The aim was to find the biaxial strain in the (0001) plane that brings the volume per atom of ScAl2GaO6 (R3) to 9.583 Å³, within 0.030 Å³. The calculations used PET-MAD-S 1.6 in UPET. Runs can be performed at -2, -1, 0, +1 and +2 %, and at no other setting.

At 0 %, the first calculation gave 9.465 Å³. So far the result is too low. It is known that stretching a crystal usually gives it more volume. The search therefore moves to +2 %. There the value is 9.725 Å³. The last two runs define a straight line that meets the target at roughly +0.9 %. The nearest setting we could use was +1 %, and it gave 9.594 Å³. This meets the tolerance. In total, the search required three runs.